The surface energy of Mo (bcc) as a function of thickness of a film with (311) faces

For Mo (bcc), we search for the thickness of a film with (311) faces that gives a surface energy of 3.52 J/m² within 0.01 J/m². The runs use PBEsol in GPAW. Calculations are available only at 3.8, 4.7, 5.7 and 6.6 Å.

We start at 5.7 Å. This gives 3.45 J/m². This falls short of the target. A single run gives no direction. At 4.7 Å, the result is 3.41 J/m². This step went in the wrong direction. At 6.6 Å, on the other side, the result is 3.52 J/m². The target is reached within the tolerance. In total, three runs were made.